We run VASP with PBEsol on TaNb3C4 (C2/m) and change the pressure until the lattice parameter b lands on 3.1450 Å, within 0.0007 Å. The settings we can actually compute are 0, 1.5, 3 and 4.5 GPa, and that is the full list.

We start at 3 GPa and get 3.1353 Å. Right now we are too low. Here the physics helps: pressure usually shortens the lattice parameters. That points us to 1.5 GPa, which gives 3.1400 Å. A straight line through the last two runs hits the target at about -0.1 GPa. The nearest setting we can use is 0 GPa, and it gives 3.1447 Å. That is within the tolerance, so we stop here after three runs.